Target: an effective electron mass of 0.879 mₑ, with a tolerance of 0.020 mₑ. Candidates: 9 crystals of space group P-3m1. Each is calculated in turn with PBE in Quantum ESPRESSO 7.5.

The candidates and their band gap, as found in earlier calculations, are these:

| candidate | band gap (eV) |
|---|---|
| Rb2ZrWCl6 | 0.401 |
| Na2ZrWCl6 | 0.368 |
| CaMg2Bi2 | 0.432 |
| Al2InN3 | 2.354 |
| Ca2PbCl6 | 3.983 |
| Mg2ZnO3 | 2.962 |
| Ba2SrZr3O9 | 3.196 |
| K2ZrWCl6 | 0.409 |
| Al3Ga4InO12 | 2.231 |

Among crystals of space group P-3m1, a larger band gap has mostly gone with a larger effective electron mass in earlier results, and this guides which candidate we try.

The first candidate is Al2InN3, with an effective electron mass of 0.353 mₑ.

That's too low, so next is a crystal with a larger band gap: Ca2PbCl6, at 3.983 eV. It gives 0.880 mₑ.

The result is close enough to 0.879 mₑ, so we have found the crystal we were after.